Worked example: tuning the density of SrHfO3 (P4/mbm) through the biaxial strain in the (110) plane

Problem: at which biaxial strain in the (110) plane does the density of SrHfO3 (P4/mbm) reach 8.17 g/cm³, within 0.03 g/cm³? We answer this with PET-OMAD-S calculations in UPET. Calculations are available only at the following settings: -4.5, -3, -1.5 and 0 %.

A first calculation at 0 % returns 7.75 g/cm³. Recall that stretching a crystal usually lowers its density. The value so far being too low, the next run takes −1.5 %, and the result is 7.92 g/cm³. The last step helped but did not go far enough. At −3 % the result is 8.10 g/cm³. Still short of the target, so we continue to −4.5 %, which gives 8.27 g/cm³. Here the search ends without success. The results for −4.5 % and −3 %, two neighbouring settings, bracket the target of 8.17 g/cm³, and neither is close enough. We report −3 % as the closest, with 8.10 g/cm³. A straight line between the two would reach the target at about −3.6 %.